# Matching a wanted elastic constant C44 within a set of crystals of space group P3m1 that contain sulfur

The target is an elastic constant C44 of 12.8 GPa, within 0.5 GPa. There are 10 crystals of space group P3m1 that contain sulfur to choose from. Each is calculated in turn with MACE-MPA-0 in MACE. The mean nearest-neighbour distance of every candidate is known from earlier calculations. We list them below.

```
candidate,mean nearest-neighbour distance (Å)
Mg2Cd4Se3S3,2.5861
Cd4Hg2Te5S,2.7998
Zn5HgSe3S3,2.4278
Mn2HgS3,2.4714
CdHg2S3,2.5864
Hg6TeSe2S3,2.6537
Cu4SeS3,2.2800
CaZnCdS3,2.4977
Zn5Hg3S8,2.3953
ZnCu3S4,2.2855
```

We choose candidates using a trend in earlier results for crystals of space group P3m1 that contain sulfur. In these, the elastic constant C44 is mostly lower when the mean nearest-neighbour distance is larger.

We start with Cu4SeS3, which gives 17.3 GPa. Since the value is too high, we move to a larger mean nearest-neighbour distance. The candidate is Zn5Hg3S8 (2.3953 Å), which gives 21.1 GPa. For Zn5Hg3S8, the value moved away from the target. The rule of thumb fails here, and the mean nearest-neighbour distance alone does not decide the result. The search continues. Since the value is too high, we move to a larger mean nearest-neighbour distance. The candidate is CdHg2S3 (2.5864 Å), which gives 12.6 GPa. This crystal meets the target. The search took three runs.